Target: an in-plane Young's modulus of 282.42 N/m, within 9.00 N/m, among 10 single layers. Each candidate is calculated in turn with PBE+D3(BJ) in CP2K 2026.2.

Earlier calculations give the following values of mean nearest-neighbour distance for the candidates.

\begin{tabular}{lr}
\hline
candidate & mean nearest-neighbour distance (Å) \\
\hline
SnC & 2.08 \\
GeSnC2 & 1.92 \\
BiSbSe3 & 2.87 \\
SiPbAs2 & 2.46 \\
BN & 1.45 \\
C & 1.42 \\
BP & 1.85 \\
SnPbAs2 & 2.68 \\
InSe & 2.67 \\
Bi2S3 & 2.79 \\
\hline
\end{tabular}

Among single layers, a larger mean nearest-neighbour distance has mostly gone with a lower in-plane Young's modulus in earlier results. The choice is guided by this.

The search starts with InSe, for which an in-plane Young's modulus of 49.89 N/m is obtained. Below target, so the next candidate has a smaller mean nearest-neighbour distance: C at 1.42 Å, giving 348.10 N/m. A straight line through the last two results puts the target at a mean nearest-neighbour distance of about 1.70 Å. Of those left, BP comes nearest (1.85 Å) and gives 139.30 N/m. A linear estimate from the last two results places the target near a mean nearest-neighbour distance of 1.56 Å. The closest remaining candidate, BN at 1.45 Å, gives 277.41 N/m. With this, a crystal matching the target of 282.42 N/m is identified. The search ends here.